Which biaxial strain in the (001) plane brings the volume per atom of GaAs (zinc blende) to 23.087 Å³, within 0.050 Å³, can be answered with rev-vdW-DF2 calculations in VASP, and that is what was done here. The calculations can only be done at -2, -1, 0, +1 and +2 %, not at values in between.

A first calculation at 0 % comes out at 23.337 Å³.
Because stretching a crystal usually gives it more volume, a result that is too high points toward -2 %. Running that setting gives 22.797 Å³.
Following a linear estimate based on the last two runs, the target lies near -0.9 %. The nearest available choice, -1 %, gives 23.069 Å³.
That is within the tolerance of the target, so the search stops here.

For reference, here are all the runs described above, in the order I made them:

| strain (%) | volume per atom (Å³) |
|---|---|
| 0 | 23.337 |
| -2 | 22.797 |
| -1 | 23.069 |